To find the biaxial strain in the (001) plane at which the band gap of GeO2 (C2/c) comes to 3.31 eV within 0.01 eV, we ran PBE calculations in VASP 6.6.1. Calculations could be set up at -0.8, 0, +0.8 and +1.6 % and at no other settings.

Starting at +0.8 %, we obtained 3.35 eV. Because the value was too high and one run gave no direction, we made a second run at 0 %. It came out at 3.38 eV. A straight line through the last two runs reached the target at about +1.87 %. The nearest available setting was +1.6 %, which gave 3.31 eV. The value was within the tolerance, so we stopped after three runs.